We look for the biaxial strain in the (10-10) plane that brings the density of WMoN2 (P3m1) to 10.568 g/cm³ within 0.010 g/cm³, using revPBE in SIESTA. The set of possible settings consists of -2, -1, 0, +1 and +2 % and nothing in between.

The first run, at 0 %, gives 10.651 g/cm³. We know that stretching a crystal usually lowers its density. With the current value too high, this points to +2 %, which yields 10.479 g/cm³. A linear estimate puts the target at about +1.0 %. The closest available setting is +1 %, which yields 10.566 g/cm³. The result meets the target 10.568 g/cm³ within the tolerance, and we stop here after three runs.